Among 15 crystals of three elements, one is sought whose band gap lies within 0.09 eV of 0.94 eV. Each candidate is calculated in turn with PBE in GPAW.

Values of mean nearest-neighbour distance from earlier calculations are given for all candidates in the table below.

\begin{tabular}{lrr}
\hline
candidate & structure & mean nearest-neighbour distance (Å) \\
\hline
Zn4Se3S & P-43m & 2.42 \\
LiInSe & P4/mmm & 2.69 \\
WMoO6 & Amm2 & 1.79 \\
YNbO4 & P2\_1/c & 2.02 \\
LiZnB2 & P-6m2 & 1.92 \\
Zr3Sn3N8 & Imm2 & 2.13 \\
CsAgO & I4/mmm & 2.39 \\
AlCu2Ag & P2/m & 2.69 \\
ScAl2P3 & P-6m2 & 2.55 \\
Ga2AsN & P-4m2 & 2.18 \\
TiNi2Ge & Pmmn & 2.50 \\
Mg4Ag3Au & Im-3m & 2.88 \\
ZnSnS3 & R3c & 2.48 \\
SrCaF4 & R-3m & 2.42 \\
Al3SbAs2 & Imm2 & 2.52 \\
\hline
\end{tabular}

For crystals of three elements, previous results show that the band gap is mostly smaller where the mean nearest-neighbour distance is larger. The next candidate is chosen with this in mind.

First to be calculated is YNbO4, with 2.17 eV. Above target. Next: Ga2AsN, larger mean nearest-neighbour distance (2.18 Å). Result: 0.00 eV. On a linear estimate the target corresponds to a mean nearest-neighbour distance of about 2.11 Å. Among those left, Zr3Sn3N8 lies closest with 2.13 Å. Its result is 0.95 eV. The crystal sought has thus been found, and the search is complete.